# HfTiNb2N4 (Pmm2): mean nearest-neighbour distance against biaxial strain in the (001) plane

Calculations with PBEsol in VASP 6.6.1 are used to find a suitable biaxial strain in the (001) plane for HfTiNb2N4 (Pmm2). The target is a mean nearest-neighbour distance of 2.152 Å. The tolerance is 0.001 Å. Runs are possible only at the following settings: -1.5, -0.75, 0, +0.75 and +1.5 %.

The search starts at 0 %. The result is 2.161 Å. The current value is too high. It is known that stretching a crystal usually moves its atoms apart. The search therefore moves to −1.5 %, which gives 2.140 Å. The linear estimate through the two latest points is −0.64 %. Rounded to an available setting, this is −0.75 %. The calculation there gives 2.152 Å. The result matches the target of 2.152 Å within the tolerance. No further runs are needed.